Our goal is a formation energy of -0.6548 eV/atom, within 0.0900 eV/atom, among 12 crystals of space group R3. We compute the formation energy of one candidate after another with PBEsol in VASP. We already know the mean atomic mass of every candidate, as the table shows.

```
candidate    mean atomic mass (u)
TiAg2WO6                    54.34
Pd4Sb4Te3Se                114.54
Al2GaInO6                   33.45
Ru3WGe4                     97.20
AlGa7As6N2                  62.04
Li2WGeSe6                   74.42
Sc2AlInO6                   32.77
Ti3Nb3SnSb                  82.85
Ru2BiAsO6                   58.20
Ga5InP6                     54.11
FeCo3Si4                    43.12
LiCuIr2O6                   55.09
```

The choice follows a trend seen in earlier results for crystals of space group R3. Those with a higher mean atomic mass mostly have a higher formation energy. The first candidate is Ga5InP6. It gives -0.3530 eV/atom. Since the value lies above the target, we move to a lower mean atomic mass and take FeCo3Si4, at 43.12 u. It yields -0.7007 eV/atom. The search ends at FeCo3Si4: it gives -0.7007 eV/atom, close enough to -0.6548 eV/atom.